The aim is to find the uniaxial strain along z at which the shortest interatomic distance of CdS (wurtzite) reaches 2.497 Å, to within 0.001 Å. The shortest interatomic distance is calculated with PBEsol in the unnamed plane-wave code. Calculations are available only at the following settings: -3, -2.4, -1.8, -1.2, -0.6 and 0 %.

The search begins at 0 %, which gives 2.521 Å.

It is known that stretching a crystal usually moves its atoms apart. With the current value too high, the next run therefore uses -1.2 % and returns 2.512 Å.

A straight line through the last two runs reaches the target at about -3.20 %. The nearest available setting is -3 %, which gives 2.497 Å.

This value is acceptable, being within the tolerance, and the search concludes with three runs in all.

The complete record of these runs follows, arranged in the order in which they were performed.

```json
[
  {"strain (%)": 0, "shortest distance (Å)": 2.521},
  {"strain (%)": -1.2, "shortest distance (Å)": 2.512},
  {"strain (%)": -3, "shortest distance (Å)": 2.497}
]
```